Which biaxial strain in the (001) plane gives Ge (P4_32_12) a band gap of 0.400 eV, within 0.009 eV? We address this with PBEsol calculations in GPAW. Calculations are available only at -0.5, 0, +0.5 and +1 %.

We begin with -0.5 %, which gives 0.432 eV.

Starting from the end of the range gives a value that exceeds the target. All remaining settings lie on one side. The next choice is 0 %, giving 0.403 eV.

It matches 0.400 eV within the tolerance. The search ends after two runs.